Finding a match for a given density in crystals that contain molybdenum

Task: find which of 9 crystals that contain molybdenum has a density of 7.26 g/cm³, within 0.30 g/cm³. The density is calculated for one candidate at a time, with r2SCAN in VASP 6.6.1. The search starts from the known mean atomic mass of each crystal, listed here.

```
candidate,mean atomic mass (u)
NbMoCN (R3m),54
Zr3MoC4 (C2/m),52
W2Mo (Cmme),155
Zr3WMo2N6 (P3m1),61
Mg2CrMoN4 (P-6m2),32
TiMoN2 (Cc),43
HfNbW2Mo2 (Imm2),138
AlMoN2 (Pmma),38
RbIn2MoF6 (Fm-3m),53
```

Earlier results for crystals that contain molybdenum show that a higher mean atomic mass mostly goes with a higher density. This guides the choice. Run 1 is W2Mo. The density comes out at 16.16 g/cm³. The result is above target. We move to a lower mean atomic mass and pick Zr3MoC4 (52 u). Result: 7.08 g/cm³. The target was 7.26 g/cm³. This crystal meets it, so the search stops.